Tuning the band gap of WMoTe3S (P3m1) by strain along [1-100] under uniaxial stress

Task: find the strain along [1-100] under uniaxial stress at which the band gap of WMoTe3S (P3m1) reaches 0.28 eV, within 0.01 eV. Calculations with rVV10 in the unnamed plane-wave code. Runs are available only at -2, -1, 0, +1 and +2 %.

Start at 0 %. Result: 0.34 eV.

Value too high. Probe at +1 % to find the direction: 0.28 eV. +1 % gives 0.28 eV, which meets the target of 0.28 eV. Two runs in total.